### Finding a wanted bulk modulus among crystals that contain silicon

This section looks for a bulk modulus of 49.2 GPa among 10 crystals that contain silicon, with a tolerance of 6.0 GPa. Calculations use MACE-MPA-0 in MACE and are done one by one.

Earlier calculations provide the volume per atom for all candidates. They are listed here.

```json
[
  {"candidate": "YTaSiGeO8 (I-4m2)", "volume per atom (Å³)": 11.9},
  {"candidate": "V6NiSi (P-4m2)", "volume per atom (Å³)": 12.6},
  {"candidate": "Ti5NiSi2B (Amm2)", "volume per atom (Å³)": 13.8},
  {"candidate": "Si11Ge (Cm)", "volume per atom (Å³)": 20.8},
  {"candidate": "Si6C5 (C2/m)", "volume per atom (Å³)": 9.7},
  {"candidate": "CdCu2SiTe3Se (Cm)", "volume per atom (Å³)": 27.5},
  {"candidate": "HfW3Si5 (Cm)", "volume per atom (Å³)": 14.8},
  {"candidate": "TaSi7C8 (R3m)", "volume per atom (Å³)": 11.0},
  {"candidate": "Si4Ge5C3 (Cm)", "volume per atom (Å³)": 15.9},
  {"candidate": "FeSi (CsCl type)", "volume per atom (Å³)": 10.2}
]
```

The choice is guided by earlier results for crystals that contain silicon. In these, the bulk modulus is mostly lower where the volume per atom is larger. V6NiSi is calculated first. The bulk modulus is 166.1 GPa. This is too high. A crystal with a larger volume per atom is next: Si11Ge, with 20.8 Å³. It gives 84.8 GPa. The result exceeds the target. We move to CdCu2SiTe3Se, with a larger volume per atom of 27.5 Å³, and get 47.3 GPa. That is within the tolerance, so this crystal is the one sought. The search took three runs.